Goal: the biaxial strain in the (001) plane at which BaFe2PbO6 (P4/mmm) has a density of 8.114 g/cm³, within 0.010 g/cm³. Calculations with PBEsol in VASP. The settings are limited to -2.4, -1.6, -0.8 and 0 %.

Run 1, at 0 %, gives 7.968 g/cm³.

The result so far is too low, and stretching a crystal usually lowers its density. −0.8 % is therefore next and gives 8.037 g/cm³.

The last two points, joined by a straight line, give about −1.69 %. Closest available is −1.6 %, giving 8.110 g/cm³.

This is within tolerance, and the search ends after three runs.